Crystals of space group Pm screened by band gap

Among 13 crystals of space group Pm, one with a band gap of 5.02 eV, within 0.20 eV, was sought. Each candidate was calculated in turn with HSE06@PBE in GPAW. The crystal structures had been relaxed with r2SCAN before these calculations.

Known values of mean atomic mass for the candidates are listed below.

```
candidate    mean atomic mass (u)
AlInAsP                     61.92
Ga2SbP                      73.05
GaAl3N4                     25.84
ZnCd4HgTe6                 123.43
Al5InSb5As                  77.79
Si5Ge6Sn                    57.91
HfWO5                       63.19
K2NaTaNb2O9                 40.80
Mg3Zn2CdTe6                 90.14
ZrSi3Ge2N8                  30.91
Zn3CdO4                     46.57
Ta3NbO10                    56.84
HfSi3Ge2N8                  37.15
```

Among crystals of space group Pm, a higher mean atomic mass mostly went with a smaller band gap in earlier results, and the search made use of this.

HfWO5 was taken as the first candidate. Its band gap was 3.21 eV. Since the value was too low, ZrSi3Ge2N8 was calculated next, as its mean atomic mass of 30.91 u was lower. The result was 3.81 eV. This was too low, so a crystal with a lower mean atomic mass came next: GaAl3N4, with a mean atomic mass of 25.84 u. It gave 4.90 eV. This crystal satisfied the target within the tolerance, and no further candidates were checked.